### Screening crystals that contain arsenic for a target band gap

Among 9 crystals that contain arsenic, one with a band gap of 1.3 eV (tolerance 0.1 eV) is sought. Candidates are calculated one after the other with PBE in Quantum ESPRESSO. Structural relaxation had been done separately, with PBEsol, prior to the calculations reported here.

Each candidate's mean atomic mass, which is known beforehand, is given below.

| candidate | mean atomic mass (u) |
|---|---|
| AlGaAsP (Pmm2) | 51 |
| Al2AsP (P-4m2) | 40 |
| Al2In4Sb3As3 (P3m1) | 92 |
| AlIn6Sb5As2 (R3m) | 105 |
| Al4Sb3As (R3m) | 69 |
| CuAs2O4 (P4_2/mbc) | 40 |
| InAsO4 (P3_121) | 42 |
| B3BiSbAs (P3m1) | 73 |
| RbSn2AsBr2 (P-6m2) | 93 |

Earlier results for crystals that contain arsenic show that those with a higher mean atomic mass mostly have a smaller band gap. This guides the choice of the next candidate.

A first calculation, for RbSn2AsBr2, yields 0.0 eV. To bring the value up, we go to a lower mean atomic mass. The candidate AlGaAsP, at 51 u, gives 1.2 eV. The search is complete after two runs, with this crystal as the result.